The search covers 8 crystals that contain vanadium, looking for a formation energy of -1.304 eV/atom within 0.070 eV/atom, and each candidate is calculated individually with r2SCAN in VASP 6.6.1.

The candidates and their mean nearest-neighbour distances, as obtained in earlier calculations, are as follows:

| candidate | mean nearest-neighbour distance (Å) |
|---|---|
| Hf2VN3 (P-3m1) | 2.1749 |
| Hf3VO8 (Cmmm) | 1.9961 |
| HfV3N4 (I4/mmm) | 2.0869 |
| Zr2V2C3N (R-3m) | 2.1951 |
| Li7VO6 (R3) | 1.8839 |
| HfVNiPt5Si8 (Pm) | 2.4155 |
| VWPC (R3m) | 2.1833 |
| ZrV4N5 (Immm) | 2.0421 |

Among crystals that contain vanadium, earlier results indicate that a larger mean nearest-neighbour distance usually goes with a higher formation energy. That trend is used to guide the search.

HfVNiPt5Si8 was calculated first and gives a formation energy of -0.545 eV/atom. The result is too high, so a crystal whose mean nearest-neighbour distance is smaller comes next. That is Zr2V2C3N (2.1951 Å), which gives -0.841 eV/atom. Being too high, this calls for a candidate with a mean nearest-neighbour distance that is smaller. HfV3N4, at 2.0869 Å, gives -1.335 eV/atom. That matches the target of -1.304 eV/atom, and the search ends after three runs.